The aim is to find, among 10 crystals that contain sodium, one with a density of states near the Fermi level of 0.52 states/eV per atom, give or take 0.01 states/eV per atom. Candidates are calculated one by one with PW91 in FLEUR. Before these calculations, the crystal structures were relaxed with PBE. Already known for all candidates is the mean atomic mass, listed below.

| candidate | mean atomic mass (u) |
|---|---|
| Na6CO (P-6m2) | 20.7 |
| NaSrInHg (P4/nmm) | 106.5 |
| NaNbO2 (R-3m) | 37.0 |
| NaNbO2 (P3m1) | 37.0 |
| KNaInHg (P4/nmm) | 94.4 |
| Na6GeO (P-6m2) | 28.3 |
| NaGdGa6 (P4/mmm) | 74.8 |
| NaHg2 (P6/mmm) | 141.4 |
| NaScInHg (P4/nmm) | 95.8 |
| NaTiS2 (R-3m) | 33.7 |

The choice is guided by a trend seen earlier for crystals that contain sodium: those with a higher mean atomic mass tend to have a higher density of states near the Fermi level. For the first candidate, NaScInHg, the calculated density of states near the Fermi level is 0.56 states/eV per atom. Too high, so the next pick has a lower mean atomic mass. That is NaGdGa6, at 74.8 u, and it comes out at 0.51 states/eV per atom. That matches 0.52 states/eV per atom closely enough, so this crystal is the one.